It is asked which of 15 crystals of three elements has a bulk modulus of 56 GPa, within 7 GPa. The bulk modulus is calculated with PET-OMat-S in UPET 0.3.1 for one candidate at a time. Values of the volume per atom are available from earlier calculations for all candidates and are summarised in the following table.

\begin{tabular}{lrr}
\hline
candidate & structure & volume per atom (Å³) \\
\hline
TiMo3N4 & Pm-3m & 10.0 \\
Ga2InSb3 & Imm2 & 32.1 \\
TiPdGe & half-Heusler & 17.6 \\
Sc2Pd2Pb & P4/mbm & 19.9 \\
In4NiPd & P4/mmm & 21.4 \\
Zr2NiPt & P4/mmm & 17.7 \\
NiPdSi2 & Pmn2\_1 & 13.6 \\
Al2CoNi & P2/m & 11.8 \\
Mn2Ni3Cu3 & P4mm & 11.8 \\
CdAuGe8 & Cmmm & 21.7 \\
Hf2TiC3 & P-3m1 & 11.8 \\
VGa3O7 & R3m & 12.5 \\
Al5Cu4Ag & C2/m & 14.8 \\
SiGePb & Imma & 28.2 \\
Si2Ge7Sn3 & Cm & 26.2 \\
\hline
\end{tabular}

The choice is guided by a trend seen in earlier results for crystals of three elements: among them, a larger volume per atom mostly goes with a lower bulk modulus. For the first candidate, Sc2Pd2Pb, the calculation gives 93 GPa. This result is too high, so a crystal with a larger volume per atom is taken next: CdAuGe8, with a volume per atom of 21.7 Å³. It gives 57 GPa. The target of 56 GPa is met within the tolerance, and the search among the crystals ends here.